# Searching films that contain tin for a chosen minimum direct gap

Among 14 films that contain tin, we search for one with a minimum direct gap of 3.10 eV, within 0.10 eV, calculating each candidate in turn with PBEsol in VASP 6.6.1.

From earlier calculations, the mean nearest-neighbour distance of each candidate is known. The values are as follows.

```json
[
  {"candidate": "PbSnS2(110)", "crystal structure": "P4/mmm", "film": "11.7 Å", "mean nearest-neighbour distance (Å)": 2.633},
  {"candidate": "NaSnN(11-20)", "crystal structure": "P6_3mc", "film": "10.0 Å", "mean nearest-neighbour distance (Å)": 2.193},
  {"candidate": "MgSnN2(11-20)", "crystal structure": "P3m1", "film": "6.8 Å", "mean nearest-neighbour distance (Å)": 2.010},
  {"candidate": "SnO2(110)", "crystal structure": "I4_1/amd", "film": "4.3 Å", "mean nearest-neighbour distance (Å)": 1.981},
  {"candidate": "Cd2SnPb2S5(11-20)", "crystal structure": "R3m", "film": "4.0 Å", "mean nearest-neighbour distance (Å)": 2.562},
  {"candidate": "SnPbTe2(11-20)", "crystal structure": "R-3m", "film": "4.5 Å", "mean nearest-neighbour distance (Å)": 2.958},
  {"candidate": "MgSnAs2(110)", "crystal structure": "I-42d", "film": "6.5 Å", "mean nearest-neighbour distance (Å)": 2.583},
  {"candidate": "Ge2SnPb3Te6(110)", "crystal structure": "–", "film": "10 Å, Ge at the surface", "mean nearest-neighbour distance (Å)": 3.034},
  {"candidate": "RbSn3(0001)", "crystal structure": "P6_3/mmc", "film": "5.4 Å", "mean nearest-neighbour distance (Å)": 3.237},
  {"candidate": "Sn2SbBr(11-20)", "crystal structure": "P-6m2", "film": "4.3 Å", "mean nearest-neighbour distance (Å)": 2.906},
  {"candidate": "Mg2SnO4(010)", "crystal structure": "Pbam", "film": "9.8 Å", "mean nearest-neighbour distance (Å)": 1.974},
  {"candidate": "BaAg2SnS4(010)", "crystal structure": "I222", "film": "10.7 Å", "mean nearest-neighbour distance (Å)": 2.494},
  {"candidate": "SnPbTeSe(100)", "crystal structure": "P4/nmm", "film": "8.8 Å", "mean nearest-neighbour distance (Å)": 2.897},
  {"candidate": "MgTi2SnO6(0001)", "crystal structure": "–", "film": "9 Å, Sn at the surface", "mean nearest-neighbour distance (Å)": 1.916}
]
```

For films that contain tin, earlier results link the two properties in opposite directions: where the mean nearest-neighbour distance is larger, the minimum direct gap is mostly smaller. That pattern steers the search.

1. The search starts with RbSn3(0001). Its minimum direct gap is 0.51 eV.
2. That is too low, so we pick a crystal with a smaller mean nearest-neighbour distance: SnO2(110), with 1.981 Å. It gives 1.40 eV.
3. The result falls short. The next candidate, MgTi2SnO6(0001), has a smaller mean nearest-neighbour distance of 1.916 Å and yields 3.05 eV.

With that, the search finds its crystal and ends.